The pressure that gives BaSrZr2S6 (P-6m2) a chosen mean nearest-neighbour distance

For BaSrZr2S6 (P-6m2), the aim is to locate the pressure at which the mean nearest-neighbour distance equals 2.6969 Å within 0.0009 Å. The runs below were done with PBEsol in VASP 6.6.1. For this question the available runs cover 0, 0.5, 1 and 2 GPa only.

The search begins at 0 GPa, where the result is 2.7021 Å.

Given that pressure usually brings the atoms closer together, a result that is too high calls for a move toward 0.5 GPa. The run there gives 2.6971 Å.

The result lies within the allowed deviation from the target, so the search ends after two runs.